In this exercise, the density of 10 crystals of space group P6/mmm is calculated one candidate at a time, using r2SCAN in VASP, until one comes within 0.40 g/cm³ of 14.16 g/cm³.

We already know the mean atomic mass of all the candidates. The values are listed below.

```
candidate,mean atomic mass (u)
PtPb,201.14
LiHgC12,25.12
LaAu2,177.62
NbAu2,162.28
ScGa2,61.47
LaRu2,113.68
BaPt5,185.46
Y3ScB8,33.18
CaZn3Cu2,60.55
CaCd2,88.30
```

Among crystals of space group P6/mmm, a higher mean atomic mass has mostly gone with a higher density in earlier results. This helps us decide which candidate to try. First, ScGa2 is calculated, giving a density of 5.83 g/cm³. The result is below the target, so we move to a crystal with a higher mean atomic mass. We choose LaAu2 (177.62 u), which gives 12.13 g/cm³. The value lies below the target, and the next choice is therefore PtPb, with a higher mean atomic mass of 201.14 u. Its result is 14.15 g/cm³. This is the crystal we were looking for, so the search stops here.